Selection by band gap among crystals of three elements

Target for this search: a band gap of 1.027 eV, within 0.040 eV, among 10 crystals of three elements. The candidates are calculated one by one with r2SCAN in VASP 6.6.1. All calculations start from geometries relaxed with PBE. The mean atomic mass of each candidate, known beforehand, is given in the table below.

| candidate | mean atomic mass (u) |
|---|---|
| SiGeO4 (P6_3) | 27.45 |
| Sc2AlN3 (Immm) | 26.49 |
| NbW2Mo3 (Cmm2) | 124.74 |
| Hf2TaC3 (Immm) | 95.66 |
| NiPtGe2 (Pmc2_1) | 99.76 |
| VAlO4 (I-4m2) | 23.65 |
| Zn2AlPt3 (P4/mmm) | 123.83 |
| Ga5As3P2 (R3m) | 63.53 |
| GaAl3As4 (P2/m) | 56.29 |
| Sc2Ge2Te5 (Cm) | 97.02 |

For crystals of three elements, previous results indicate that the band gap is mostly smaller when the mean atomic mass is higher. This is used to order the candidates.

1. The search began with SiGeO4. Its band gap came out as 4.832 eV.
2. As the value is too high, the search moved to a higher mean atomic mass, choosing NbW2Mo3 (124.74 u). The calculation gave 0.000 eV.
3. The straight line through the two latest results met the target at a mean atomic mass of about 104.06 u, and NiPtGe2, at 99.76 u, was the nearest candidate left. It gave 0.000 eV.
4. The value lies below the target. The next calculation was for Ga5As3P2, which has a lower mean atomic mass (63.53 u), and the result was 1.046 eV.

This identifies the crystal in question, and no further candidates were examined.